Search among crystals that contain cadmium for a crystal with a given volume per atom

Which of 11 crystals that contain cadmium has a volume per atom of 29.5 Å³ within 0.7 Å³? The volume per atom is calculated with SevenNet-0 in SevenNet 0.13.0, one candidate at a time.

Each candidate's mean atomic mass, already known, is listed in the table.

| candidate | structure | mean atomic mass (u) |
|---|---|---|
| Cd2SbBr | P3m1 | 107 |
| Mg2Zn2CdO5 | Cm | 37 |
| MgCd4HgSe6 | Cm | 96 |
| Mg2Cd3O5 | R3m | 47 |
| Mg2ZnCdTeSO2 | Pm | 52 |
| Zn3CdO4 | Imm2 | 47 |
| Mg5CdSb4 | P-42m | 72 |
| CdTiO3 | cubic perovskite | 42 |
| MgZnCd2O4 | R3m | 47 |
| CdSO4 | Cmcm | 35 |
| MgZn2CdS4 | P3m1 | 49 |

Previous results for crystals that contain cadmium link a higher mean atomic mass mostly to a larger volume per atom, and the choice is based on this.

The first candidate, Mg2Cd3O5, gives 15.1 Å³.

Being too low, the result calls for a higher mean atomic mass. MgCd4HgSe6, with 96 u, gives 29.6 Å³.

This is the crystal sought, and the search ends.